Finding the biaxial strain in the (0001) plane at which CoIr (NiAs type) reaches a target Fermi velocity

Which biaxial strain in the (0001) plane gives CoIr (NiAs type) a Fermi velocity of 3.060 ×10⁵ m/s, to within 0.010 ×10⁵ m/s? This is determined by calculations with PBE in VASP. The available settings are 0, +1.2, +2.4 and +3.6 %, and runs at any other setting are not possible.

The search begins at 0 %, which gives 3.132 ×10⁵ m/s. Too high at the extreme setting, so the next run moves inward. At +2.4 % the result is 2.968 ×10⁵ m/s. A linear estimate from the last two runs puts the target near +1.1 %. The next run is at +1.2 %, the closest setting available, and gives 3.054 ×10⁵ m/s. That meets the target of 3.060 ×10⁵ m/s. Search complete.